Finding the biaxial strain in the (001) plane that gives Rh (fcc) its desired Drude plasma energy

At which biaxial strain in the (001) plane does the Drude plasma energy of Rh (fcc) reach 10.30 eV, within 0.01 eV? Calculations with PBEsol in the unnamed code are used to answer this question. Within this study, a crystal can be computed at -3, -2, -1 and 0 % only.

A first calculation at 0 % yields 10.20 eV. With the extreme setting of the first run giving too low a result, every remaining candidate lay on a single side of it. Of these, −1 % was tried next, and the calculation returned 10.30 eV. With this result inside the tolerance, the search is complete after two runs.